## Finding the strain along [100] under uniaxial stress that gives Fe3NiPdPt (Amm2) the wanted volume per atom

For Fe3NiPdPt (Amm2), we search for the strain along [100] under uniaxial stress that gives a volume per atom of 13.19 Å³, within 0.01 Å³. Each run uses PBE in VASP. We pick the answer from -1.6, -0.8, 0, +0.8 and +1.6 %, because those are the only settings we can run.

Starting at +0.8 %, we obtain 13.17 Å³. With the value too low, we turn to +1.6 %, because stretching a crystal usually gives it more volume. This run gives 13.22 Å³. Between +0.8 % and +1.6 % there is no further setting to try, and neither result falls within the tolerance of the target. The best we have is +0.8 %, which gives 13.17 Å³. Interpolating linearly, 13.19 Å³ would lie at about +1.12 %.